We look for the pressure at which ZnGeN2 (R3m) has a mean nearest-neighbour distance of 1.842 Å (to within 0.002 Å), using PBEsol in GPAW 26.7.0. Runs can be performed at 0, 5, 10 and 15 GPa, but not at any intermediate setting.

At 0 GPa, the first result is 1.880 Å. The value we have is too high, and pressure usually brings the atoms closer together. This places the next run at 10 GPa, which returns 1.854 Å. A straight line through the last two runs reaches the target at about 14.6 GPa. The nearest available setting, 15 GPa, gives 1.843 Å. This lies within the tolerance, which completes the search.